Among 8 crystals that contain lutetium, one with a band gap of 3.241 eV is sought. The tolerance is 0.100 eV. Calculations run one by one with VASP 6.6.1 and PBEsol0. These calculations start from structures relaxed with PBE.

Already known for all candidates is the mean atomic mass. It appears in the table.

<table>
<tr><th>candidate</th><th>structure</th><th>mean atomic mass (u)</th></tr>
<tr><td>LuGaAg2O4</td><td>P1</td><td>65.55</td></tr>
<tr><td>LuGaAg2O4</td><td>P-1</td><td>65.55</td></tr>
<tr><td>LuScO3</td><td>P3m1</td><td>53.58</td></tr>
<tr><td>LuGaAg2O4</td><td>C2/m</td><td>65.55</td></tr>
<tr><td>La3LuO6</td><td>R-3</td><td>68.77</td></tr>
<tr><td>La6LuYO12</td><td>R-3</td><td>64.47</td></tr>
<tr><td>LaLu2ScO6</td><td>P3m1</td><td>62.98</td></tr>
<tr><td>Lu2Si2O7</td><td>C2/m</td><td>47.10</td></tr>
</table>

The choice of candidate follows a rule for crystals that contain lutetium. In earlier results, a higher mean atomic mass mostly came with a smaller band gap.

The search starts with LuScO3. The result is 6.064 eV. The value is too high. The search moves to a higher mean atomic mass. For LuGaAg2O4 (P-1), with 65.55 u, the result is 3.188 eV. The crystal matches the target within the tolerance. No further candidates are needed.